Finding the share of Si replaced by Hf that gives Si2GeN4 (Pm) a chosen band gap

Target: a band gap of 3.529 eV ± 0.100 eV for Si2GeN4 (Pm). Setting varied: share of Si replaced by Hf. Method: PBEsol, run in GPAW. Runs are possible only at the following settings: 0, 25, 50, 75 and 100 %.

First run: 50 %, giving 2.005 eV. Since the value is too low and the direction is not yet known, the next run is at 75 %. It gives 1.970 eV.

The step went in the wrong direction. A run on the other side, at 0 %, yields 3.553 eV. This matches the target of 3.529 eV within the tolerance, so the search ends after three runs.